## The volume per atom of BaMg2Sb2 (P-3m1) as a function of share of Sb replaced by As, with a search for a target value

Using PBEsol in VASP 6.6.1, I searched for the share of Sb replaced by As that gives BaMg2Sb2 (P-3m1) a volume per atom of 29.11 Å³, within 0.30 Å³. Only the settings 0, 25, 50, 75 and 100 % can be calculated here.

Starting at 75 %, I get 27.71 Å³.
As the value is too low and one run leaves the direction open, my second run is at 25 %, with 30.32 Å³.
A linear estimate gives about 48 %. The nearest setting to that is 50 %, where the result is 28.95 Å³.
This result is within the tolerance, which ends the search after three runs.

All runs mentioned so far are summarized below, in the order they were done.

```
share replaced (%)  volume per atom (Å³)
75                                 27.71
25                                 30.32
50                                 28.95
```